A search by formation energy among crystals of three elements

This search goes through 10 crystals of three elements to find a formation energy of -0.98 eV/atom, within 0.10 eV/atom. We calculate the formation energy with LDA in VASP for one crystal at a time. The table below lists the mean nearest-neighbour distance of every candidate, taken from earlier calculations.

```
candidate	structure	mean nearest-neighbour distance (Å)
NiPdSi2	P4mm	2.343
Zn4TeSe3	Cm	2.440
Na2SeO	P6_3mc	2.246
CsRe2P2	I4/mmm	2.635
GePbO4	Pmn2_1	1.954
ZrWO5	I4mm	1.864
LaLuO3	P3m1	2.238
TaW2N3	P-6m2	2.181
GeBi2Te4	I-4m2	2.986
TaVSi	P3m1	2.480
```

Earlier results for crystals of three elements guide the search. In these crystals, the formation energy is mostly higher when the mean nearest-neighbour distance is larger. We begin with NiPdSi2 and obtain -0.52 eV/atom. Since the value is too high, we choose LaLuO3, with a smaller mean nearest-neighbour distance of 2.238 Å. The calculation gives -3.89 eV/atom. From a straight line through the last two results, the target corresponds to a mean nearest-neighbour distance of about 2.329 Å. Of the crystals left, Na2SeO (2.246 Å) fits best and returns -1.00 eV/atom. This crystal is therefore the one the search looks for.